At what biaxial strain in the (0001) plane does ZnGeN2 (R-3m) have a strain normal to the plane of -0.29 %, within 0.04 %? This is determined by calculation, using PBE+U in VASP. Runs are limited to -1, -0.5, +0.5 and +1 %, and no intermediate settings are available.

The first run, at +1 %, gives -0.36 %.

Because a crystal that is stretched in a plane usually gets thinner across it, a value that is too low points towards +0.5 %. That setting is run next and yields -0.18 %. No available setting is acceptable. The results for +0.5 % and +1 %, adjacent in the range, lie either side of the target of -0.29 % but both outside tolerance. +1 % gives the nearer value, -0.36 %, and linear interpolation suggests about +0.81 %.